At which biaxial strain in the (001) plane does the mean nearest-neighbour distance of BaTiAg2Se4 (I222) reach 2.5406 Å, within 0.0009 Å? Calculations with PBEsol in VASP answer this. The calculations are limited to -2, -1, 0, +1 and +2 %.

Starting at 0 %, we obtain 2.5542 Å. Because stretching a crystal usually moves its atoms apart, a result that is too high points to -2 %. That run gives 2.5412 Å. This lies close enough to the target of 2.5406 Å, and the search is complete after two runs.